This search goes through 12 point defects in crystals that contain selenium looking for a defect formation energy of 1.817 eV (tolerance 0.200 eV). Each candidate is calculated on its own, using PBEsol in VASP.

Below is the maximum shift of a host atom per candidate, as found in earlier calculations.

```
candidate     crystal structure                                            defect  max. shift of a host atom (Å)
BeCdSeS                    Pmm2                       S vacancy, cell of 31 atoms                           0.64
Mg2Zn4Te3Se3               P3m1        Se vacancy (site 2 of 3), cell of 35 atoms                           0.90
Sn4Se3S5                     Cm  S-on-Se antisite (site 2 of 2), cell of 24 atoms                           0.03
PdPtTe2Se2                 P3m1                      Pt vacancy, cell of 23 atoms                           0.21
Sn3Te2Se                  P-3m1                 Te interstitial, cell of 25 atoms                           0.81
In2SeS                        –                S vacancy, sheet, cell of 35 atoms                           0.28
ZnIn2Se4                    I-4               In-on-Zn antisite, cell of 35 atoms                           0.17
ZnBeSe2                     R3m               Be-on-Zn antisite, cell of 28 atoms                           0.17
Zn5HgSe6                     Pm        Se vacancy (site 3 of 6), cell of 23 atoms                           0.96
NiSe                        R3m               Se-on-Ni antisite, cell of 30 atoms                           0.25
Cd6SeS5                      Cm         S vacancy (site 2 of 5), cell of 35 atoms                           0.66
YHSe                      P-6m2                       Y vacancy, cell of 23 atoms                           0.06
```

The choice is guided by earlier results for point defects in crystals that contain selenium, where a larger maximum shift of a host atom mostly came with a higher defect formation energy. First candidate: the S-on-Se antisite in Sn4Se3S5, with a defect formation energy of -0.149 eV. That falls short. Trying a larger maximum shift of a host atom with the S vacancy in In2SeS (0.28 Å) gives 2.420 eV. The linear estimate points to a maximum shift of a host atom of about 0.22 Å. Closest among the rest is the Pt vacancy in PdPtTe2Se2, with 0.21 Å. Result: 1.822 eV. That matches 1.817 eV within the tolerance, so this is our crystal.